## ZrTiSi3Ge (C2): finding the biaxial strain in the (001) plane that gives the wanted in-plane stress

Using SevenNet-0 in SevenNet, I searched for the biaxial strain in the (001) plane at which ZrTiSi3Ge (C2) has an in-plane stress of 3.2 GPa, within 0.4 GPa. Keep in mind that calculations could only be done for -2, -1, +1 and +2 %.

Starting at -2 %, the result is -5.7 GPa.

The value so far is too low. Since more stretching needs more tensile stress, the next setting to try is +1 %, which gave 2.4 GPa.

Still short of the target after a step the right way, so the run goes on to +2 %. It gives 4.5 GPa.

The search ends without a match. Results for +1 % and +2 % bracket 3.2 GPa, yet both miss the tolerance. Of the two, +1 % is closer (2.4 GPa). A linear estimate puts the target at about +1.4 %.